# Setting the biaxial strain in the (100) plane to obtain a given density for W2MoO9 (Cmmm)

We ask at which biaxial strain in the (100) plane the density of W2MoO9 (Cmmm) reaches 5.59 g/cm³ within 0.03 g/cm³, and answer this with PBEsol calculations in Quantum ESPRESSO 7.5. We compute this quantity only at -3, -1.5, 0, +1.5 and +3 %.

At 0 %, the calculation yields 5.65 g/cm³.

With the current value too high, we turn to +1.5 %, because stretching a crystal usually lowers its density. This run yields 5.51 g/cm³. Between 0 % and +1.5 %, two adjacent settings, the result passes through the target of 5.59 g/cm³ without either run landing within the tolerance. The better of the two is 0 %, at 5.65 g/cm³. A linear estimate puts the crossing at roughly +0.6 %.